**Screening crystals that contain strontium for a desired formation energy**

Calculations with MACE-MPA-0 in MACE are made for one candidate after another, to find which of 13 crystals that contain strontium has a formation energy of -2.22 eV/atom within 0.09 eV/atom. For each candidate, previous calculations provide the volume per atom, as shown below.

| candidate | volume per atom (Å³) |
|---|---|
| Ba2SrTi3O9 (Cmm2) | 13.036 |
| SrPbO2 (P4/mmm) | 18.034 |
| BaSr2Ti3O9 (P4/mmm) | 12.544 |
| Sr7CaHf8O24 (Pm-3m) | 14.147 |
| BaSrCa2Sb2O (Imm2) | 29.991 |
| SrNbSeO2 (P4/mmm) | 17.712 |
| SrSn6N8 (Imm2) | 19.543 |
| SrLu2SnO6 (R32) | 14.787 |
| SrSn2PbO6 (Amm2) | 13.924 |
| BaSrZrHfO6 (P4/mmm) | 14.812 |
| SrSeS (Cmmm) | 29.487 |
| SrCaHf2O6 (Amm2) | 14.167 |
| BaSrTi2O6 (Imm2) | 12.912 |

The choice is guided by earlier results for crystals that contain strontium: in these, a larger volume per atom mostly accompanies a higher formation energy. The search begins with BaSrTi2O6. Its formation energy is calculated as -3.26 eV/atom. Since the result is too low, SrPbO2 is chosen next for its larger volume per atom of 18.034 Å³. The result is -1.99 eV/atom. A straight line through the last two results puts the target at a volume per atom of about 17.106 Å³. Of the candidates left, SrNbSeO2 comes nearest (17.712 Å³), and it gives -2.16 eV/atom. This crystal is the one sought, and the search ends here.